Which pressure puts the maximum zone-centre phonon frequency without LO shift of Al2GaAs3 (Imm2) where I want it

I am searching for the pressure that brings the maximum zone-centre phonon frequency without LO shift of Al2GaAs3 (Imm2) to 381.79 cm⁻¹, within 2.00 cm⁻¹. Each run is a PBEsol calculation in VASP. I can only run the calculations at 0, 1.5, 3, 4.5 and 6 GPa.

The first run, at 1.5 GPa, gives 364.31 cm⁻¹. That falls short of the target. I needed a second point to see the direction and took 0 GPa: 355.67 cm⁻¹.

The last two runs, joined by a straight line, point to about 4.5 GPa. The closest I can take is 4.5 GPa, which gives 381.38 cm⁻¹. Close enough to 381.79 cm⁻¹. Search done.